# Finding the shear strain between [11-20] and [0001] at which CdTe (P3_121) reaches a chosen mean nearest-neighbour distance

The aim here is to find the shear strain between [11-20] and [0001] at which the mean nearest-neighbour distance of CdTe (P3_121) reaches 2.8391 Å, within 0.0007 Å. This is done with calculations using PET-MAD-S 1.6+D3(BJ) in UPET 0.3.1. It should be kept in mind that runs are possible only at 0, +1.2, +2.4 and +3.6 %.

A first run is made at 0 %, and it gives 2.8499 Å. Since the first result was too high and it came from the setting at the very end of the range, the search had to move in the only direction left. This led to +2.4 %, which gave 2.8396 Å. This is within the tolerance of the target, so the search ends here.